For K3Sb (P6_3/mmc), the thickness of a film with (0001) faces was sought at which the minimum direct gap equalled 0.52 eV to within 0.01 eV. All runs used LDA in CP2K. Before these calculations, all structures were relaxed with PBEsol. The available runs covered 5.3, 10.7, 16 and 21.4 Å, and nothing in between or beyond.

Run one was done at 10.7 Å and gave 0.57 eV. The result exceeded the target, and a single run did not show which way to go. A second run at 5.3 Å gave 0.62 eV. The result moved away from the target. The search switched to the other side, at 21.4 Å, which gave 0.50 eV. The runs at 10.7 Å and 21.4 Å fell on either side of the target. The intermediate setting 16 Å gave 0.52 eV. The result met the target of 0.52 eV within the tolerance, so no further runs were made.

The runs described above are listed below in the order in which they were carried out.

```
thickness (Å)  minimum direct gap (eV)
10.7                              0.57
5.3                               0.62
21.4                              0.50
16                                0.52
```